Problem: which of 13 crystals of space group R-3m has a mean nearest-neighbour distance of 3.03 Å within 0.03 Å? The mean nearest-neighbour distance is calculated one candidate at a time with PET-MAD-S 1.6 in UPET 0.3.1.

For every candidate the mean atomic mass is available in advance:

| candidate | mean atomic mass (u) |
|---|---|
| ZrHf4N5 | 87.5 |
| TiNb4C2N3 | 48.6 |
| CuAu4 | 170.3 |
| KLuF4 | 48.3 |
| Al2Ga2C3 | 32.8 |
| InSb | 118.3 |
| PdIr | 149.3 |
| AgSn | 113.3 |
| GaIn3N4 | 58.8 |
| CuAg | 85.7 |
| Ag4PbSb2 | 126.0 |
| Ca3La3Pb2 | 118.9 |
| LiIn | 60.9 |

For crystals of space group R-3m, earlier results indicate that the mean nearest-neighbour distance is mostly larger where the mean atomic mass is higher. The search uses this as a guide. Starting with Al2Ga2C3, the calculated mean nearest-neighbour distance is 1.98 Å. The value is below the target, which calls for a higher mean atomic mass. Ca3La3Pb2, at 118.9 u, gives 3.56 Å. From a straight line through the two latest results, the mean atomic mass sought is about 90.0 u, so ZrHf4N5, whose mean atomic mass of 87.5 u is nearest among those remaining, is calculated next. It gives 2.26 Å. A linear estimate gives about 106.1 u for the mean atomic mass required. Among the candidates not yet calculated, AgSn is closest at 113.3 u. Its result is 2.96 Å. A straight line through the last two results puts the target at a mean atomic mass of about 115.9 u. Of the crystals left, InSb comes nearest, with 118.3 u, and gives 3.04 Å. This crystal is the one sought, and the search ends after five runs.